At which biaxial strain in the (110) plane does the minimum direct gap of ZrHfPb2O6 (I4mm) reach 2.60 eV, within 0.01 eV? We answer this with PBEsol calculations in VASP 6.6.1. Calculations can be done at -2, -1, 0, +1 and +2 % only, which sets the resolution of the answer.

The first run, at 0 %, gives 2.57 eV. Too low, but a single run does not tell us the direction. At +1 % the result is 2.62 eV. The search ends without a match. Settings 0 % and +1 % are neighbours, and their results enclose 2.60 eV, yet both fall outside the tolerance. Closest is +1 % at 2.62 eV. Linear interpolation puts the target near +0.6 %.